## Which of the crystals of four elements has the wanted band gap

Goal: find among 9 crystals of four elements one with a band gap of 0.98 eV within 0.10 eV. Candidates are calculated one after another using HSE06 in VASP. The crystal structures were relaxed beforehand with PBEsol.

The table lists the mean atomic mass of all candidates, known beforehand.

```
candidate,structure,mean atomic mass (u)
ScInSi2O7,C2/c,29.8
ZnCd3Se3S,Cm,83.9
Y2ScInN4,P2/m,49.2
ZrSi2SnO8,I-4m2,32.8
Sc2Al2GaSb5,Imm2,82.2
CsLiSnN2,P-4m2,57.3
YBiH2O4,Pm,45.5
SrTiGaIr,F-43m,99.4
MgZn2CdO4,Ima2,41.4
```

Guide for this search: among crystals of four elements, those with a higher mean atomic mass mostly have a smaller band gap. This comes from earlier results.

YBiH2O4 is calculated first. It gives 3.79 eV. Too high. So the next pick has a higher mean atomic mass. ZnCd3Se3S, with 83.9 u, gives 1.74 eV. Drawing a straight line through the last two results gives a mean atomic mass of about 98.1 u. SrTiGaIr, at 99.4 u, is the nearest candidate left. Its result is 0.99 eV. The target was 0.98 eV. This crystal meets it. No further candidates are needed.